Among 8 crystals of space group I-4m2, we look for an elastic constant C12 of 40.49 GPa, within 1.00 GPa, and run LDA in SIESTA on one candidate at a time. Each candidate already has a calculated formation energy, shown in the table.

```
candidate,formation energy (eV/atom)
BaNiAgP2,-0.5423
Ga3As2P,-0.3457
Al2CuAsS2,-0.7948
SiGeSn2O8,-2.0638
Be5SeS4,-1.0921
Al3As2P,-0.5332
In3As2P,-0.2176
Ge2Sn3C,0.4865
```

Earlier work on crystals of space group I-4m2 shows the elastic constant C12 mostly falling as the formation energy rises, so candidates with a higher formation energy are expected to have a lower elastic constant C12.

We begin with Al2CuAsS2, which gives 42.92 GPa. Since the value lies above the target, we choose a higher formation energy and calculate BaNiAgP2 (-0.5423 eV/atom), which gives 58.22 GPa. Contrary to the rule of thumb, BaNiAgP2 takes the value further from the target. The formation energy alone does not decide the outcome, and we continue. Since the value lies above the target, we choose a higher formation energy and calculate Ge2Sn3C (0.4865 eV/atom), which gives 40.98 GPa. This crystal meets 40.49 GPa, and the search concludes.